## Tuning the density of GeSiC2 (P3m1) through the biaxial strain in the (11-20) plane

For GeSiC2 (P3m1), the goal is a density of 4.150 g/cm³, with a tolerance of 0.010 g/cm³. The setting to vary is the biaxial strain in the (11-20) plane, and each run is a GFN1-xTB calculation in tblite 0.8.0. The available runs cover 0, +1.2, +2.4 and +3.6 % and nothing in between.

The search opens at 0 %, where the result is 4.388 g/cm³. It is known that stretching a crystal usually lowers its density. With the current value too high, the search moves to +1.2 % and obtains 4.310 g/cm³. A linear estimate based on the last two runs lands at about +3.7 %, so the next run uses +3.6 %, the nearest available setting. It gives 4.153 g/cm³. This result falls inside the tolerance, and the search stops here.